The question addressed here is which of 10 crystals that contain germanium reaches an effective electron mass of 0.272 mₑ, with a tolerance of 0.007 mₑ. It is answered by calculating the effective electron mass with rVV10 in VASP, candidate by candidate. The following table lists the band gap of the candidates, taken from previous calculations.

| candidate | band gap (eV) |
|---|---|
| GeBi2Te4 (R-3m) | 0.5 |
| HgGe2Br6 (P-3m1) | 1.7 |
| Ge4PbTe4S (R3m) | 0.7 |
| Ge2BiSbTe5 (P3m1) | 0.5 |
| GeSnSeS (Pmc2_1) | 0.5 |
| GeSnS2 (Pmc2_1) | 1.0 |
| SiGe4SnN8 (R3m) | 1.0 |
| In2Ge2O5 (P-3m1) | 0.3 |
| GeSe (Pnma) | 0.8 |
| Ge2SnPbSe3S (Cm) | 0.7 |

Previous results for crystals that contain germanium suggest that the effective electron mass is mostly larger when the band gap is larger, and the candidates are chosen accordingly.

The search begins with GeBi2Te4, for which the calculated effective electron mass is 0.123 mₑ.

Too low. The search turns to GeSnS2, whose band gap of 1.0 eV is larger, and finds 0.313 mₑ.

With the value too high, GeSe is chosen next for its smaller band gap of 0.8 eV. The calculation returns 0.270 mₑ.

The result is within the tolerance, and the search ends with this crystal.